**Density across crystals of space group P1: locating a wanted value**

Which of 9 crystals of space group P1 has a density of 3.47 g/cm³, within 0.04 g/cm³? We answer this by calculating the density with MACE-MPA-0+D3(BJ) in MACE, one candidate after the other. The following table gives the known mean atomic mass of each candidate.

| candidate | mean atomic mass (u) |
|---|---|
| Cs2BiSbO4 | 82.57 |
| Mg3ZnSi4N8 | 22.67 |
| Be2SiGeAsP3 | 35.82 |
| Ge2SnS5O | 48.92 |
| Mg3ZnSi4As8 | 53.13 |
| Al3Ga2InAs2P4 | 50.75 |
| TiVP4O14 | 22.33 |
| GaInP6O18 | 25.32 |
| Mg3ZnSi4P8 | 31.15 |

For crystals of space group P1, earlier results suggest that the density is mostly higher when the mean atomic mass is higher. The choice of candidates follows this trend.

1. For the first candidate, Mg3ZnSi4As8, the calculation gives 3.84 g/cm³.
2. The target lies below this result, so the search continues with Ge2SnS5O, which has a lower mean atomic mass of 48.92 u. It yields 3.56 g/cm³.
3. Since the value is too high, we pick Mg3ZnSi4P8, whose mean atomic mass is lower at 31.15 u. The calculation gives 2.57 g/cm³.
4. Too low, so we choose a higher mean atomic mass. The next candidate is Be2SiGeAsP3 (35.82 u), which gives 3.47 g/cm³.

That settles it after four runs: this crystal is the one we were looking for.